## A screen of crystals that contain tungsten by density of states near the Fermi level

Among 15 crystals that contain tungsten, we seek one whose density of states near the Fermi level is 1.05 states/eV per atom within 0.03 states/eV per atom, calculating candidates one by one with WC in GPAW. All structures were first relaxed with PBEsol and then used for these calculations.

The search can draw on the mean atomic mass, which is known for every candidate:

```
candidate,structure,mean atomic mass (u)
ZrWC2,P-6m2,75
TiWN,P3m1,82
NbReW2,P4mm,162
TaNbW4,F-43m,168
TiAl2W,Cmmm,71
FeNiW4B4,C2/m,89
TaW2CN2,P3m1,98
Ta2WC3,P-3m1,97
K2ZrWSe6,P4/mmm,83
WP,I4_1md,107
NbCo6W,P-6m2,79
HfTa3WC5,Imm2,97
ZrWSi,Ima2,101
AgWO3,cubic perovskite,68
NaW2O6,Fm-3m,54
```

Earlier results for crystals that contain tungsten show that those with a higher mean atomic mass mostly have a higher density of states near the Fermi level, and this guides the choice of candidates.

First, NbCo6W is calculated, giving a density of states near the Fermi level of 0.94 states/eV per atom.

The value is too low, which points to a higher mean atomic mass. The next candidate, FeNiW4B4 at 89 u, gives 0.39 states/eV per atom.

Contrary to the rule of thumb, FeNiW4B4 takes the value further from the target, which shows that the mean atomic mass alone does not decide it. The search goes on. Since the result falls short of the target, the next choice is TaNbW4, whose mean atomic mass of 168 u is higher. It yields 1.04 states/eV per atom.

This crystal is the one sought, which ends the search after three runs.